Search among 13 crystals that contain phosphorus for a volume per atom of 23.5 Å³, tolerance 0.6 Å³. Each candidate run separately with r2SCAN+rVV10 in VASP 6.6.1. Table of candidates with their known mean atomic mass:

| candidate | structure | mean atomic mass (u) |
|---|---|---|
| Al3As2P | I-4m2 | 44 |
| InBAsP | R3m | 58 |
| GaInP2 | P3m1 | 62 |
| Cu3P | P6_3/mmc | 55 |
| B4P3N | Imm2 | 19 |
| LaPbPI2 | P-6m2 | 126 |
| SnPBr | P3m1 | 77 |
| InBSbP | R3m | 70 |
| GaAlP2 | R3m | 40 |
| GaP | P-6m2 | 50 |
| In2SbP | P-4m2 | 96 |
| CrAgP2Se6 | C2 | 70 |
| AlPS4 | I-4 | 31 |

For crystals that contain phosphorus, a higher mean atomic mass mostly goes with a larger volume per atom. That is from earlier results. We use it to pick the next candidate.

First calculation, Al3As2P: 21.9 Å³. Under target, so higher mean atomic mass next. Candidate GaP, mean atomic mass 50 u. Result: 23.2 Å³. This is the one. We stop here.